**Identification of a crystal with a specified elastic constant C44 among crystals that contain oxygen**

The aim is to identify which of 11 crystals that contain oxygen has an elastic constant C44 of 20.94 GPa, within 3.00 GPa. The elastic constant C44 is calculated for one candidate at a time with SevenNet-l3i5+D3(BJ) in SevenNet 0.13.0. The following values of formation energy were taken from earlier calculations on the candidates.

```
candidate,structure,formation energy (eV/atom)
KLiTaNbO6,R3,-2.5675
NaBiO3,R-3c,-1.1892
BaCaHf2O6,P4/mmm,-3.4078
ZnInTlO4,R3m,-1.2199
Cu2GeSnO6,R3,-1.1386
KCdHCO3,P-6m2,-1.2234
LaScAl2O6,P-3m1,-3.1855
LaYScAlO6,R3,-3.3631
ScGa2InO6,P-3m1,-2.2839
Na2InH4IO4,P4/nmm,-1.3409
Cs3RbO2,R-3m,-1.0791
```

For crystals that contain oxygen, earlier results indicate that the elastic constant C44 is mostly lower where the formation energy is higher. The candidates are chosen on this basis.

LaYScAlO6 was calculated first and yielded 51.76 GPa.

Since the value was above the target, KLiTaNbO6 was tried next, with a higher formation energy of -2.5675 eV/atom. The result was 18.14 GPa.

The search concludes with KLiTaNbO6, for which 18.14 GPa is obtained, within tolerance of the target.